The question is which of 13 crystals of space group R3m that contain antimony has a minimum optical phonon frequency of 31.9 cm⁻¹, to within 0.7 cm⁻¹. The minimum optical phonon frequency is calculated for one candidate at a time with VASP 6.6.1 at the PBEsol level. From earlier work, the bulk modulus is available for each of the candidates, and is collected in the following table.

| candidate | bulk modulus (GPa) |
|---|---|
| Al3InSb4 | 51 |
| AlGa3Sb3As | 56 |
| Al3GaSbAs3 | 66 |
| ZnAlSbSe | 55 |
| AlB4Sb4N | 107 |
| AlGa2InSb4 | 49 |
| Al4GaSb3P2 | 63 |
| Al4SbAs2P | 69 |
| AlGa4Sb2As3 | 60 |
| Al4SbAs3 | 66 |
| In4SbAs2P | 53 |
| Ga4SbAs2P | 66 |
| In7Sb2As4P | 52 |

In earlier results for crystals of space group R3m that contain antimony, the bulk moduli and minimum optical phonon frequencies have mostly risen together, a higher bulk modulus usually meaning a higher minimum optical phonon frequency. The selection follows this pattern.

The calculation for Ga4SbAs2P, the first candidate, yields 39.8 cm⁻¹.

This is too high, so a crystal with a lower bulk modulus is taken next: Al3InSb4, whose bulk modulus is 51 GPa. It gives 32.1 cm⁻¹.

The target of 31.9 cm⁻¹ is reached by Al3InSb4, at 32.1 cm⁻¹, after two runs in all.